# Biaxial strain in the (0001) plane and the mean nearest-neighbour distance of V2Te3 (R-3)

The aim was to find the biaxial strain in the (0001) plane at which the mean nearest-neighbour distance of V2Te3 (R-3) reached 2.745 Å, within 0.001 Å. Each run was a PET-OMat-S calculation in UPET 0.3.1. The settings open to the runs were limited to -2, -1, 0, +1 and +2 %.

The starting point was 0 %, where the value came out as 2.757 Å. The last value was too high. The next setting, −2 %, was taken from the side indicated by the fact that stretching a crystal usually moves its atoms apart, and the run gave 2.745 Å. Since this lay within the tolerance, the search was complete.